**Screening mercury-doped crystals that contain sulfur by change in volume per atom**

Goal: a change in volume per atom of -1.15 %, within 0.05 %, among 8 mercury-doped crystals that contain sulfur. Candidates are calculated singly with PBE+D3(BJ) in GPAW 26.7.0.

Table: distance to the site's neighbours for each candidate, taken from earlier calculations.

```
candidate   crystal structure                                                                defect  mean distance to neighbours (Å)
Ga2SeS                  P-6m2                                            Hg-doped, cell of 32 atoms                             2.63
Ga4Se3S                  P3m1                                            Hg-doped, cell of 48 atoms                             2.58
GaInSeS                 P-6m2                                            Hg-doped, cell of 32 atoms                             2.71
Ga4SeS3                    Cm                                            Hg-doped, cell of 32 atoms                             2.61
VSbS4                   P-6m2                                            Hg-doped, cell of 24 atoms                             2.63
Ga2In2Se3S               P3m1                                            Hg-doped, cell of 32 atoms                             2.63
Ga2In2SeS3               P3m1  Hg-doped, +1.5% biaxial strain in the (0001) plane, cell of 32 atoms                             2.71
Al4TeSeS2                P3m1                                            Hg-doped, cell of 32 atoms                             2.65
```

The choice of candidate rests on a trend from earlier results for mercury-doped crystals that contain sulfur. Those with a larger distance to the site's neighbours mostly show a smaller change in volume per atom. First comes Hg-doped Ga2In2Se3S, whose change in volume per atom is 0.18 %. The value exceeds the target. A crystal with a larger distance to the site's neighbours is next, Hg-doped Al4TeSeS2 with 2.65 Å, and it gives -0.65 %. Above the target: the next choice is Hg-doped GaInSeS, with a larger distance to the site's neighbours of 2.71 Å, giving -1.13 %. This crystal is the one sought, and the search ends.